Films that contain zinc: a search by ionisation energy

Which of these 11 films that contain zinc has an ionisation energy of 5.67 eV, within 0.20 eV? We calculate the ionisation energy for one candidate at a time, using HSE06@PBE in GPAW. The crystal structures themselves come from an earlier relaxation with PBE, a separate method. Earlier calculations give us the band gap of every candidate, listed here:

\begin{tabular}{lrrr}
\hline
candidate & crystal structure & film & band gap (eV) \\
\hline
Zn3CdS4(11-20) & – & 8 Å, S at the surface & 3.31 \\
ZnCl2(110) & I-42d & 8.3 Å & 5.19 \\
ZnCdSeS(11-20) & R3m & 4.1 Å & 3.18 \\
MgZn5O6(10-10) & P31m & 4.9 Å & 3.57 \\
Ba3ZnP2S(110) & P4/mmm & 6.6 Å & 1.50 \\
Zn2CdSe3(11-20) & P3m1 & 4.2 Å & 3.05 \\
Zn2SeS(10-10) & P6\_3mc & 3.4 Å & 3.34 \\
Zn3SO2(100) & Imm2 & 3.5 Å & 4.07 \\
Mg4ZnO5(001) & Immm & 22.6 Å & 3.45 \\
K4ZnP2(11-20) & R-3m & 14.1 Å & 1.05 \\
Mg3Zn3Se5S(010) & Cm & 6.2 Å & 3.27 \\
\hline
\end{tabular}

For films that contain zinc, a larger band gap mostly goes with a higher ionisation energy, as earlier results show. That helps us decide which candidate to try.

We begin with ZnCl2(110), and the result is 8.83 eV. To bring the value down, we go to a crystal with a smaller band gap: Zn2CdSe3(11-20), at 3.05 eV. This gives 6.50 eV. We are above the target, which points to a smaller band gap. The next candidate is Ba3ZnP2S(110), with a band gap of 1.50 eV, and it gives 3.80 eV. Here the search comes to an end without a hit. To see why, look at the range: based on what we have computed and the rule behind the search, the band gap should sit between 1.50 eV and 3.05 eV. Every candidate still left lies outside it. Of the crystals we did compute, Zn2CdSe3(11-20) came closest, with 6.50 eV.